Which of the crystals that contain potassium has the wanted maximum zone-centre phonon frequency without LO shift

We look for a crystal with a maximum zone-centre phonon frequency without LO shift of 583.2 cm⁻¹ within 10.0 cm⁻¹ among 9 crystals that contain potassium. Each candidate gets its own PBE calculation in VASP. Earlier calculations supply the bulk modulus for all candidates. We list them in the table below.

| candidate | bulk modulus (GPa) |
|---|---|
| Rb3K3Ag2O2 (P-4m2) | 15.4 |
| KLiTa2O6 (Pmm2) | 149.7 |
| CsKBr2 (R-3m) | 11.7 |
| KCdF3 (cubic perovskite) | 55.8 |
| KBiS2 (R-3m) | 38.2 |
| K6IBrO2 (P4/mmm) | 18.9 |
| KNbO3 (R3m) | 100.0 |
| CsKPtBr3Cl3 (R3m) | 8.7 |
| KYF4 (R-3m) | 49.2 |

For crystals that contain potassium, earlier results link a higher bulk modulus mostly to a higher maximum zone-centre phonon frequency without LO shift. We pick candidates with this in mind.

The first candidate is CsKPtBr3Cl3, and its maximum zone-centre phonon frequency without LO shift comes out as 303.2 cm⁻¹.

We need a higher bulk modulus and take KCdF3, with 55.8 GPa. It returns 405.4 cm⁻¹.

Fitting a straight line to the last two results places the target at a bulk modulus of about 137.7 GPa. KLiTa2O6, at 149.7 GPa, is the closest of those left, and its result is 833.2 cm⁻¹.

A straight line through the last two results places the target at a bulk modulus of about 94.8 GPa. Among the remaining candidates, KNbO3 comes nearest, with 100.0 GPa, and gives 586.0 cm⁻¹.

That matches the target 583.2 cm⁻¹ within the tolerance, and the search stops at this crystal after four runs.